For Li3PSe2S2 (P-42_1m), the thickness of a film with (100) faces is varied until the electron affinity is 3.43 eV within 0.03 eV. All runs use LDA in SIESTA. All calculations used structures relaxed earlier with PBE. The settings open to calculation are 6.2, 9.2, 12.3 and 15.4 Å, and no others.

At 12.3 Å the result is 3.93 eV. This is too high, and one run does not show which way to go. A second run at 9.2 Å gives 3.86 eV. Right direction, too short a step. The next run, at 6.2 Å, gives 3.41 eV. The target is met at 6.2 Å with 3.41 eV, after three runs.